This exercise looks for a density of states near the Fermi level of 0.69 states/eV per atom, within 0.01 states/eV per atom, among 11 crystals that contain tungsten. Candidates are run one after the other with PBE+SOC in VASP 6.6.1.

For each candidate the volume per atom is already known from previous calculations, as shown below.

| candidate | structure | volume per atom (Å³) |
|---|---|---|
| TaW2 | I4/mmm | 16.622 |
| TaNbW2 | F-43m | 16.935 |
| NbW2 | I4/mmm | 16.653 |
| TiW3 | Ama2 | 16.194 |
| TaW3 | Ama2 | 16.734 |
| WP | WC type | 14.603 |
| WC | WC type | 10.488 |
| AgW3 | Cu3Au type | 16.024 |
| WMoSiC | P3m1 | 12.626 |
| WN | WC type | 10.306 |
| TaW2Mo | F-43m | 16.379 |

Earlier results for crystals that contain tungsten show that those with a larger volume per atom mostly have a higher density of states near the Fermi level. This guides the choice of the next candidate. The search begins with WMoSiC, which gives 0.36 states/eV per atom. We need a higher value and therefore a larger volume per atom. The next candidate, TaNbW2 (16.935 Å³), yields 0.69 states/eV per atom. The result matches the target of 0.69 states/eV per atom, so this is the crystal sought. The search ends after two runs.